Aim: find the share of Ga replaced by Al at which Ga3InSb4 (Pmm2) has a longitudinal speed of sound of 3.81 km/s (tolerance 0.02 km/s). Method: MACE-MPA-0, run in MACE 0.3.16. Possible settings for the runs: 0, 33.3, 66.7 and 100 % only.

Starting at 100 % gives 4.17 km/s. An end setting was used first and its value is too high. Only one side is left to search, and 66.7 % comes next, with 4.05 km/s. A straight line through the last two runs reaches the target at about 0 %. Nearest available setting is 0 %, which gives 3.81 km/s. This is close enough to 3.81 km/s, so the search ends here, after three runs.

The runs, tabulated in the order they were performed:

```
share replaced (%)  longitudinal speed of sound (km/s)
100                                               4.17
66.7                                              4.05
0                                                 3.81
```